# Screening crystals that contain aluminium for a target minimum direct gap

The minimum direct gap is to be calculated, candidate by candidate, for 14 crystals that contain aluminium until one matches 0.905 eV within 0.200 eV. All runs use WC in SIESTA. The crystal structures were relaxed beforehand with PBEsol.

The following table gives the known mean atomic mass of every candidate.

```
candidate          mean atomic mass (u)
MgHfAl2O6 (I-42m)                    35
Al2O3 (R-3c)                         20
GaAlAs2 (Cm)                         62
Al2SiGeO7 (Cm)                       24
TaAlO4 (P2/c)                        45
Ba3TiAl2O8 (Cm)                      46
AlHO2 (Pnma)                         15
Al3InO6 (Cm)                         29
AlGaO3 (R3m)                         29
LaYAl2O6 (P3m1)                      38
LaScAl2O6 (P-3m1)                    33
CaHfAl2O6 (Imm2)                     37
AlGa2Sb2As (Imm2)                    81
Al3Ga5N8 (P3m1)                      34
```

Prior data on crystals that contain aluminium link a higher mean atomic mass with a smaller minimum direct gap in most cases. This relation directs the search.

1. The first candidate is LaYAl2O6, with a minimum direct gap of 2.837 eV.
2. The result exceeds the target. We turn to GaAlAs2, whose mean atomic mass is higher at 62 u, and obtain 1.002 eV.

No further candidates need to be examined, since this crystal meets the tolerance.